The aim is to find, among 15 crystals of four elements, a crystal whose formation energy is −1.751 eV/atom within 0.070 eV/atom. We calculate one candidate after another, using MACE-MPA-0 in MACE 0.3.16.

Before starting, we gather the volumes per atom of the candidates from earlier calculations, as shown in the table below.

| candidate | structure | volume per atom (Å³) |
|---|---|---|
| MgZnCdO3 | C2/m | 11.22 |
| MnCoPdPt | Pmm2 | 14.19 |
| Ni6Ru2Si3Ge | P3m1 | 11.77 |
| TaCu3Se2S2 | Cmm2 | 22.51 |
| YZrFe2Co2 | Imm2 | 15.05 |
| InTlB2O6 | R-3 | 11.42 |
| Mg3Cd3SeS5 | P3m1 | 25.43 |
| Cu3AgAu2Sn2 | Amm2 | 17.34 |
| ZrCo3Ni3Si6 | Cmm2 | 12.10 |
| Cs6CuAgO2 | P-6m2 | 40.27 |
| SrAl2SnO6 | I-42m | 10.74 |
| Ti3Co3SiGe2 | P-62m | 13.49 |
| ScCuSn2O6 | Pmm2 | 12.68 |
| YCu3Bi2O6 | C2/m | 16.82 |
| Cd2Sn2Te3Se | P4/mmm | 29.44 |

Previous results for crystals of four elements point to a simple trend, in which those with a larger volume per atom mostly also have a higher formation energy. The choice of candidates follows this trend. Our first choice is Ti3Co3SiGe2. Its formation energy is −0.676 eV/atom. Too high, so we move to a smaller volume per atom and try SrAl2SnO6 (10.74 Å³). Its result is −2.548 eV/atom. The straight line through the last two results meets the target at a volume per atom of about 11.91 Å³, so Ni6Ru2Si3Ge, with 11.77 Å³, comes next. It gives −0.392 eV/atom. The value is too high. MgZnCdO3 has a smaller volume per atom, namely 11.22 Å³, so it comes next, giving −1.750 eV/atom. The value agrees with the target within the tolerance, and the search is complete after four runs.